**Crystals of space group R-3m that contain silver screened for a target density**

Which of 11 crystals of space group R-3m that contain silver has a density of 2.9 g/cm³, within 0.2 g/cm³? To answer this, the density is calculated with PBEsol in the unnamed code for one candidate after another. Each candidate's mean atomic mass is already available and is shown in the table below.

```
candidate   mean atomic mass (u)
AgPt                         151
InAgS2                        72
Ag3P                          89
AgRu                         104
NiAgO2                        50
CuAgSn                        97
TiNb2Co4Ag                    72
InAg                         111
Ag2Bi2SeS3                   101
Li6ZnAg                       27
Ag4S3                         75
```

The selection is guided by a trend seen in earlier results for crystals of space group R-3m that contain silver: a higher mean atomic mass mostly comes with a higher density.

We start with AgRu, which gives 11.7 g/cm³. This is too high, so the next candidate has a lower mean atomic mass: NiAgO2, whose mean atomic mass is 50 u. It gives 7.4 g/cm³. The result is above the target. We therefore move to a crystal with a lower mean atomic mass, namely Li6ZnAg (27 u), which gives 2.8 g/cm³. That value is close enough to 2.9 g/cm³, so this crystal is the one sought, found after three runs.